Among 14 crystals that contain bismuth, we seek one with a minimum direct gap of 0.592 eV within 0.100 eV. The minimum direct gap is calculated for one candidate at a time with LAK in VASP. All calculations were performed on structures previously relaxed at the PBEsol level.

Known values of mean atomic mass for the candidates are given below.

```
candidate    structure  mean atomic mass (u)
Ta2BiPTe4O4         Cm                    98
ScBiO3             R3m                    60
Ca3BiPO8           R3m                    38
NaTi2BiO6         P4mm                    42
AuBiO2            P3m1                   109
InBiS3          P2_1/m                    84
GaBiS3          P2_1/m                    75
Cs4NiPdBi4        C2/m                   153
Ga2BiP           I-42d                    95
Y2ScBiO6            R3                    53
Ba2VBiO6          I4/m                    63
NaTi2BiO6         C2/m                    42
Al4Bi2O9          Pbam                    45
AuBiTe2O8           P2                    66
```

Earlier results for crystals that contain bismuth show that those with a higher mean atomic mass mostly have a smaller minimum direct gap. This tendency guides the choice of candidates. The first candidate is AuBiO2, with a calculated minimum direct gap of 1.174 eV. With the result too high, Cs4NiPdBi4 is selected for its higher mean atomic mass (153 u). Its calculated value is 0.541 eV. This crystal is therefore the one sought, and the search ends after two runs.